**Finding the biaxial strain in the (11-20) plane that gives a target effective electron mass for In3BiO6 (R3)**

For In3BiO6 (R3), I searched for the biaxial strain in the (11-20) plane that gives an effective electron mass of 0.980 mₑ within 0.008 mₑ, using PW91 in SIESTA. Structures were not relaxed at this level but taken from a PBE relaxation. Only -1.2, 0, +1.2 and +2.4 % can be run, and nothing in between.

At 0 % the result is 0.934 mₑ. Too low. With a single point the direction is unknown, so a second run at −1.2 %: 0.890 mₑ. Fitting a line through the last two results puts the target near +1.3 %. I ran the nearest setting, +1.2 %: 0.983 mₑ. So +1.2 % is the answer, giving 0.983 mₑ against a target of 0.980 mₑ, after three runs.